**Choosing the pressure for a desired mean nearest-neighbour distance in TiNbGe4 (F222)**

This section determines the pressure for which TiNbGe4 (F222) attains a mean nearest-neighbour distance of 2.5861 Å, to within 0.0040 Å, using SCAN calculations in VASP. Only the settings 0, 5, 10 and 20 GPa are available for the runs.

As a starting point, a run at 0 GPa yields 2.6287 Å. Pressure usually brings the atoms closer together, as is known from physics. With the current value too high, this fixes the side on which the next setting lies, and 5 GPa was therefore run. Its result was 2.6049 Å. A straight line through the last two results reaches the target at about 8.9 GPa. The nearest available setting is 10 GPa, which gives 2.5838 Å. The value now agrees with the target of 2.5861 Å within the tolerance, and the search is complete after three runs.